At what biaxial strain in the (0001) plane does the mean nearest-neighbour distance of Ca3FeN3 (P6_3/m) reach 2.053 Å, within 0.001 Å? Calculations with PBEsol in VASP 6.6.1 answer this. The choice of settings is fixed. Calculations can be done at -0.5, 0, +0.5 and +1 %, and at no other values.

We start at 0 %. The result is 2.045 Å. Here the result is too low. It is known that stretching a crystal usually moves its atoms apart. Following this, we try +0.5 %. It yields 2.049 Å. Draw a straight line through the last two results. It hits the target at about +1.00 %. We run the nearest setting, +1 %, and get 2.053 Å. That is close enough to 2.053 Å. The search stops after three runs.